The task: find one of 9 crystals that contain oxygen whose Debye temperature is 612 K, within 20 K. We calculate candidates one by one with r2SCAN+SOC in the unnamed plane-wave code.

For all candidates the mean atomic mass is known in advance. Here it is:

```
candidate  structure  mean atomic mass (u)
SrBiBrO2        Cmcm                    82
MoO3       ReO3 type                    36
SrTaNO2         C2/m                    63
TcO3       ReO3 type                    36
SrBiIO2         Cmcm                    91
SrTaNO2       Pmc2_1                    63
WO3        ReO3 type                    58
TiSiO4            C2                    23
ReO3       ReO3 type                    59
```

For crystals that contain oxygen, earlier results link the two properties: when the mean atomic mass is higher, the Debye temperature is mostly lower. We choose candidates with this in mind.

1. First we calculate SrTaNO2 (Pmc2_1). We get 489 K.
2. Below the target. Next comes WO3, with a lower mean atomic mass of 58 u. It gives 613 K.

This crystal meets the target. No further calculation is needed.